Searching crystals that contain zirconium for a wanted minimum direct gap

Goal: a minimum direct gap of 0.779 eV, within 0.090 eV, among 10 crystals that contain zirconium. The minimum direct gap comes from PBEsol calculations in the unnamed code, one candidate at a time.

Earlier calculations already give the formation energy for every candidate. These values are collected in the following table.

```
candidate   structure  formation energy (eV/atom)
Zr2TiSn3O9       Amm2                      -2.437
BaSrZrTiO6     P4_2/m                      -3.295
ZrSnO3           P4mm                      -2.473
Ba2SrZr3O9       Pmm2                      -3.362
Ba2ZrGeO6      P4/mmm                      -2.815
ZrZnCu2Se4      I-42m                      -0.586
Zr2HfSiO8          Pm                      -3.185
Sc2ZrPbO6      P4/mmm                      -2.572
Ba3Zr2HfO9      P-3m1                      -3.397
SrZrO3           P4mm                      -3.329
```

The choice is guided by earlier results for crystals that contain zirconium. In these, crystals with a higher formation energy mostly have a smaller minimum direct gap.

Starting with Sc2ZrPbO6, the minimum direct gap is 1.130 eV.

The result is above the target. I turn to a crystal with a higher formation energy, Zr2TiSn3O9 (-2.437 eV/atom), which gives 2.280 eV.

Against the tendency, Zr2TiSn3O9 moved the value away from the target. Formation energy is clearly not all that counts. I continue. Since the value is too high, a higher formation energy is needed. ZrZnCu2Se4 has -0.586 eV/atom and gives 0.778 eV.

The search is complete after three runs, since this crystal is the one that was looked for.